At which strain along [010] under uniaxial stress does the volume per atom of SrSnO3 (Imma) reach 13.418 Å³, within 0.010 Å³? This section answers the question with r2SCAN calculations in VASP 6.6.1. Calculations are available only at 0, +1.2, +2.4 and +3.6 %.

The initial run is made at 0 % and gives 13.335 Å³. So far the value is too low. It is known that stretching a crystal usually gives it more volume. The next run accordingly used +2.4 % and obtained 13.506 Å³. A straight line through the last two runs reaches the target at about +1.2 %. The nearest available setting is +1.2 %, which gives 13.421 Å³. This meets the target 13.418 Å³ within the tolerance, and no further run is needed.